# Dependence of the mean nearest-neighbour distance of CaZn4Cu (Cmmm) on biaxial strain in the (001) plane

The question is at which biaxial strain in the (001) plane the mean nearest-neighbour distance of CaZn4Cu (Cmmm) comes to 2.626 Å to within 0.001 Å. It is answered by calculations with PET-MAD-S 1.6 in UPET. Calculations can be carried out at the following settings only: -0.75, 0, +0.75 and +1.5 %.

The first run is made at 0 % and gives 2.621 Å. The current result is too low. It is known that stretching a crystal usually moves its atoms apart, so the search moves to +0.75 %, where the value is 2.628 Å. The target of 2.626 Å falls between the results for 0 % and +0.75 %, which are neighbouring settings, and no available setting lies between them. Both results miss the tolerance. The better of the two is +0.75 %, with 2.628 Å, and a straight-line estimate puts the target at about +0.54 %.